Using the unnamed code with r2SCAN+rVV10, the workflow calculates the mean nearest-neighbour distance of 13 crystals that contain tungsten one by one until it finds a value of 2.117 Å, within 0.030 Å.

The mean atomic mass of every candidate is already known and is listed in the table below.

| candidate | mean atomic mass (u) |
|---|---|
| WMoSe4 (P-6m2) | 99 |
| WMoO4 (P-6m2) | 57 |
| Cu4W (I4/m) | 88 |
| W2Te3Se (P-3m1) | 138 |
| WMo3Te5S3 (Cm) | 100 |
| W2Te3Se (P3m1) | 138 |
| Ni4W (I4/m) | 84 |
| W2MoTe6 (P3m1) | 137 |
| Zn6WO8 (Fm-3m) | 47 |
| Li2TiWO6 (P4/m) | 34 |
| PtWSe4 (P3m1) | 116 |
| SrMnWO6 (P312) | 47 |
| WPI (P6_3mc) | 114 |

Among crystals that contain tungsten, earlier results show that those with a higher mean atomic mass mostly have a larger mean nearest-neighbour distance. This guides the choice of the next candidate.

Starting the search, WPI is calculated first and gives 2.559 Å. With the last result too high, WMoO4 is chosen next for its lower mean atomic mass of 57 u. Its calculation gives 2.029 Å. This is too low, so the next candidate should have a higher mean atomic mass. The choice is Ni4W, whose mean atomic mass is 84 u, and it gives 2.500 Å. No crystal found in the search reaches 2.117 Å, and the workflow therefore closes after three runs. Following the rule used to choose candidates, and in light of the values already computed, the mean atomic mass of the wanted crystal is expected to lie between 57 u and 84 u. None of the untried candidates does, so the search ends with WMoO4's 2.029 Å as the closest result.